Among 13 sheets that contain bismuth, one is sought with an ionisation energy of 6.96 eV, within 0.08 eV. Since each ionisation energy must be calculated with PBEsol in Quantum ESPRESSO, the candidates are taken one by one. The band gap of each candidate is known from earlier calculations and is listed in the following table.

```
candidate,band gap (eV)
BiAsS3,1.3
BiSBr,1.6
SnBi2Te4,0.7
Bi2S3,1.0
GeSnBi4Se8,0.4
BiSb3Te6,0.7
LiBiBr4,2.5
BiSb3Te2Se2S2,0.6
LiBiCl4,2.8
Bi2S2O,1.9
Bi4Sb2Te9,0.8
BiSbTe3,0.8
BiSb3Te4Se2,0.7
```

Among sheets that contain bismuth, a larger band gap has mostly been found together with a higher ionisation energy in earlier results. The search makes use of this. Starting with GeSnBi4Se8, the ionisation energy is found to be 5.42 eV. The value is below the target, which points to a larger band gap. Accordingly, Bi2S2O (band gap 1.9 eV) is calculated and gives 5.32 eV. This departs from the rule of thumb: Bi2S2O lies further from the target. The band gap is thus not the only factor, and the search proceeds. Since the value lies below the target, LiBiCl4 follows, with its larger band gap of 2.8 eV. It yields 7.42 eV. The last two results indicate, by a linear estimate, a band gap of roughly 2.6 eV. Among those left, LiBiBr4 with 2.5 eV is nearest, and its result is 6.97 eV. The result falls within the tolerance, and the search among the crystals stops here after four runs.